The task was to find which of 16 crystals of two elements had a longitudinal speed of sound of 9.5 km/s, within 0.1 km/s. The longitudinal speed of sound was calculated with SevenNet-0 in SevenNet for one candidate at a time. The table below gives the mean atomic mass of every candidate, which was known before the search.

| candidate | structure | mean atomic mass (u) |
|---|---|---|
| MnAl3 | Cu3Au type | 34.0 |
| Zr3Au4 | R-3 | 151.7 |
| Hf2V | P-6m2 | 136.0 |
| ZrP | rock salt | 61.1 |
| CoCu | WC type | 61.2 |
| VAg3 | Cu3Au type | 93.6 |
| Al8Co3 | C2/m | 35.7 |
| Al2Pt | antifluorite | 83.0 |
| PtAs2 | Pa-3 | 115.0 |
| MgB2 | P6/mmm | 15.3 |
| CoW | R-3m | 121.4 |
| Si9Sn | I-4 | 37.1 |
| Mg3Sb2 | P-3m1 | 63.3 |
| Pd2Si | Pnma | 80.3 |
| HfN | NiAs type | 96.2 |
| In2Cd | antifluorite | 114.0 |

Since earlier results for crystals of two elements mostly paired a higher mean atomic mass with a lower longitudinal speed of sound, this was used to decide which candidate to try. First, CoCu was calculated, giving a longitudinal speed of sound of 4.8 km/s. This was too low, so a crystal with a lower mean atomic mass was chosen next: MgB2, whose mean atomic mass was 15.3 u. It gave 9.5 km/s. Since this was close enough to 9.5 km/s, this crystal was the one looked for and the search ended after two runs.